This part of the data set asks at which biaxial strain in the (100) plane the volume per atom of NiPb3P4 (I-42m) reaches 25.92 Å³, within 0.01 Å³. The answer comes from calculations with MACE-MPA-0 in MACE. Within this data set, results can only be looked up at -2, -1, 0, +1 and +2 %.

The first setting tried is +2 %, and the result is 26.22 Å³.

Because stretching a crystal usually gives it more volume, a value that is too high tells us which side to search next. The next setting is 0 %, with a result of 26.09 Å³.

A linear estimate from the last two runs gives about -2.6 %. The next run is therefore at -2 %, the nearest available setting, and the result is 25.92 Å³.

Since this falls within the tolerance, the search is complete.

The runs described above are summarised in the table below, in the order in which they were performed.

| strain (%) | volume per atom (Å³) |
|---|---|
| 2 | 26.22 |
| 0 | 26.09 |
| -2 | 25.92 |